A target density of 8.455 g/cm³ for Li2Ga4PtRh (R-3m), within 0.006 g/cm³, is approached by varying the biaxial strain in the (0001) plane, with each run computed using CHGNet 0.3.0 in the chgnet package. Runs could be performed at -1, 0, +1 and +2 % only.

An initial run at 0 % yields 8.494 g/cm³. Because stretching a crystal usually lowers its density and the current value was too high, +1 % was chosen for the next run, giving 8.458 g/cm³. The target of 8.455 g/cm³ is thus met within the tolerance, and no further runs were required.